## Finding the share of S replaced by Se at which Na3BS3 (C2/c) reaches a target effective hole mass

The aim of this numerical experiment is to find the share of S replaced by Se at which the effective hole mass of Na3BS3 (C2/c) reaches 1.79 mₑ, within 0.02 mₑ, using r2SCAN+D3(BJ) calculations in GPAW 26.7.0. Within the present set of calculations, the setting can take only the values 0, 66.7, 83.3 and 100 %, and values in between are not accessible.

Starting at 83.3 %, we obtain 1.49 mₑ.
This value is too low, and since a single run does not show which way to go, a second run is made at 100 %. It gives 1.41 mₑ.
Fitting a straight line to the last two results suggests a setting of about 21 %. The run at 0 %, which is closest to this estimate, gives 1.78 mₑ.
That is close enough to the target, so the search stops at this point, having taken three runs.

The complete sequence of runs, from the first to the last, is given in the following table.

```
share replaced (%)  hole mass (mₑ)
83.3                          1.49
100                           1.41
0                             1.78
```